# Finding the biaxial strain in the (100) plane that gives NiPt (P4/mmm) a chosen mean nearest-neighbour distance

This section determines the biaxial strain in the (100) plane that brings the mean nearest-neighbour distance of NiPt (P4/mmm) to 2.62 Å within 0.01 Å. The calculations use PET-OMat-S in UPET 0.3.1. Our calculations admit no settings other than -1.2, 0, +1.2 and +2.4 %.

The search opens with a run at 0 %. It yields 2.64 Å. The value so far is too high. Since stretching a crystal usually moves its atoms apart, the next run moves to -1.2 %, which gives 2.62 Å. The value falls within the tolerance, which concludes the search.